The task is to find, among 11 crystals of three elements, one whose band gap is 3.383 eV, within 0.100 eV. I calculate candidates one by one with AM05 in SIESTA.

From earlier calculations, the candidates have the following values of mean nearest-neighbour distance.

```
candidate                  mean nearest-neighbour distance (Å)
TiSiC2 (P6_3mc)                                         1.9364
TiFeSb (half-Heusler)                                   2.5481
CuAu3Sn4 (P-3m1)                                        2.7182
FeTeS (Pmn2_1)                                          2.3356
LiHS (Pcca)                                             1.7601
GaAlN2 (P-4m2)                                          1.9125
Ca3BiP (P-6m2)                                          2.8808
SrHfO3 (cubic perovskite)                               2.2250
Al2B3Sb5 (I-4m2)                                        2.3932
NaNbO3 (Amm2)                                           2.0240
Ge5Sn2C (Pm)                                            2.3678
```

Earlier results for crystals of three elements show that those with a larger mean nearest-neighbour distance mostly have a smaller band gap, and I use that to guide the choice. GaAlN2 goes first, at 2.878 eV. The value is too low. Next is LiHS, with a smaller mean nearest-neighbour distance of 1.7601 Å, and it gives 3.358 eV. This meets the target 3.383 eV within the tolerance, and the search ends with this crystal.